Here are 11 crystals of space group Cmmm. We want one whose formation energy comes to -2.412 eV/atom, within 0.100 eV/atom. Candidates are calculated one after another with PBE in CP2K 2026.2.

Earlier calculations already give the volume per atom of each candidate. The table below lists them.

| candidate | volume per atom (Å³) |
|---|---|
| ReW | 15.46 |
| TaSi | 15.71 |
| MoTe2Se9 | 39.24 |
| Ga4Sb3As | 22.97 |
| ScNbN2O | 16.52 |
| NbW5 | 16.35 |
| ZrHf2NbN4 | 11.47 |
| Cr2MoO9 | 13.77 |
| Si3GeO8 | 8.50 |
| Nb2WO8 | 12.06 |
| VWSi2Ge2 | 14.23 |

The choice of candidates draws on a trend seen in crystals of space group Cmmm. There, a larger volume per atom mostly goes with a higher formation energy.

Starting with ScNbN2O, we get -1.865 eV/atom.

The result is too high. The next pick is Nb2WO8, with a smaller volume per atom of 12.06 Å³. It returns -2.448 eV/atom.

This crystal matches -2.412 eV/atom closely enough. The search is over.